## Finding the biaxial strain in the (001) plane that gives In4As3P (Pmm2) its wanted mean nearest-neighbour distance

The task: find the biaxial strain in the (001) plane that gives In4As3P (Pmm2) a mean nearest-neighbour distance of 2.6206 Å, within 0.0010 Å. We use GFN1-xTB in tblite. Only the settings 0, +1.2, +2.4 and +3.6 % are available for a run, and the search stays within them.

The first run, at +1.2 %, gives 2.6113 Å. The current result is too low. Since stretching a crystal usually moves its atoms apart, the next run moves to +3.6 %, which gives 2.6237 Å. Between +1.2 % and +3.6 % the value crosses the target, so we calculate at +2.4 % next and find 2.6171 Å. No available setting meets the target of 2.6206 Å. The neighbouring settings +2.4 % and +3.6 % bracket it, yet both miss the tolerance. Of the two, +3.6 % comes closest at 2.6237 Å, and a linear interpolation places the target near +3.0 %.